We want a crystal with a density of 8.93 g/cm³, to within 0.30 g/cm³, from a list of 13 crystals that contain silicon. The calculations, with PBE in VASP, go one candidate at a time. To guide the choice, the table below gives the mean atomic mass of each candidate, which is known in advance.

| candidate | structure | mean atomic mass (u) |
|---|---|---|
| NiPt3Si4 | R3 | 94.5 |
| SiN | WC type | 21.0 |
| W2Si | antifluorite | 131.9 |
| Si3Sn | P-6m2 | 50.7 |
| TaSi2 | Fddd | 79.0 |
| Fe2Si | P-3m1 | 46.6 |
| Zn5Ag2SiTe8 | Imm2 | 99.5 |
| Co2Si | Pnma | 48.7 |
| Si2N | P2/m | 23.4 |
| LiSi3N2 | P6/mmm | 19.9 |
| WSi2 | C2/m | 80.0 |
| Be2Si | Immm | 15.4 |
| BaSi4 | P4/mmm | 49.9 |

In earlier results for crystals that contain silicon, the mean atomic mass and the density have mostly risen together, so that a higher mean atomic mass meant a higher density. The search follows this trend.

The first candidate is Si2N, whose density comes out at 3.17 g/cm³. Too low, so we move to a higher mean atomic mass. The choice is WSi2, whose mean atomic mass is 80.0 u, and its result is 9.00 g/cm³. The value now falls within the accepted range around the target, so this is the crystal the search was after.